The target is an in-plane stress of 2.667 GPa for WMo3Te8 (Pmm2), within 0.300 GPa. The setting to vary is the biaxial strain in the (010) plane. Each run uses rVV10 in the unnamed code. We can run the calculation at -2, -1, +1 and +2 %, and at no other setting.

First run: at -2 %, the value is -2.937 GPa.

The value so far is too low. We know that more stretching needs more tensile stress. The next setting is therefore +1 %. It gives 1.320 GPa.

A linear estimate puts the target at about +1.9 %. The closest setting we can use is +2 %. This yields 2.558 GPa.

This matches the target of 2.667 GPa within the tolerance. The search ends after three runs.